**Screening crystals that contain calcium for a crystal with a given effective hole mass**

The task is to find, among 13 crystals that contain calcium, one whose effective hole mass is 2.26 mₑ, within 0.07 mₑ. Candidates are calculated one after another with PBE in VASP. The candidates and their minimum direct gap, as found in earlier calculations, are these:

| candidate | structure | minimum direct gap (eV) |
|---|---|---|
| CaSc2ZrO6 | R3 | 4.37 |
| Ca2MgZn2O5 | R3m | 1.47 |
| BaCaHf2O6 | P4mm | 3.82 |
| BaCaZr2O6 | Cmcm | 3.49 |
| Ca4HfO6 | R-3c | 3.78 |
| CaSc2HfO6 | R32 | 2.90 |
| Sr2CaO3 | P-3m1 | 3.52 |
| CaCdF4 | P4/mmm | 4.24 |
| CaYGaO4 | I4mm | 4.23 |
| Ca2TiPbO6 | Amm2 | 1.10 |
| Sr3CaSe4 | Cmmm | 2.19 |
| BaCa7Zn4S12 | Pm | 2.31 |
| CaF2 | rutile | 6.73 |

The choice is guided by earlier results for crystals that contain calcium, where a larger minimum direct gap mostly went along with a larger effective hole mass.

The first candidate is Ca2MgZn2O5, with an effective hole mass of 0.98 mₑ. Because the result is too low, CaSc2HfO6 is calculated next. Its minimum direct gap of 2.90 eV is larger, and it yields 0.78 mₑ. The result for CaSc2HfO6 moved away from the target, against the rule of thumb, so the minimum direct gap is not all that counts. The search goes on. Because the result is too low, CaCdF4 is calculated next. Its minimum direct gap of 4.24 eV is larger, and it yields 2.06 mₑ. From the last two results, a linear estimate places the target at a minimum direct gap of about 4.45 eV. Among the candidates left, CaSc2ZrO6 with 4.37 eV is nearest. It gives 2.31 mₑ. That matches the target within the tolerance. This crystal is the one we were looking for.